Searching over the share of Ti replaced by Zr for a wanted band gap of MgTi2O5 (Cmcm)

At which share of Ti replaced by Zr does the band gap of MgTi2O5 (Cmcm) reach 5.896 eV? We allow a tolerance of 0.100 eV and find the answer with DD-r2SCANH calculations in the unnamed plane-wave code. The crystal structures used here were relaxed beforehand with a different method, HSE06. Before we look for an answer, keep in mind that calculations can only be run at a fixed set of settings, namely 0, 25, 50, 75 and 100 %.

We begin at 50 %. This first run gives 6.087 eV. We are too high so far. A single run does not show which way to go, so a second run at 100 % is needed. It gives 7.459 eV. Moving that way took us further from the target. We therefore go to the other side, to 25 %. The result is 5.578 eV. Here no available setting gives the target. The neighbouring settings 25 % and 50 % give results on either side of 5.896 eV, yet both fall outside the tolerance. The nearest result comes from 50 %, which gives 6.087 eV. If we draw a straight line between the two results, it meets the target at about 41 %.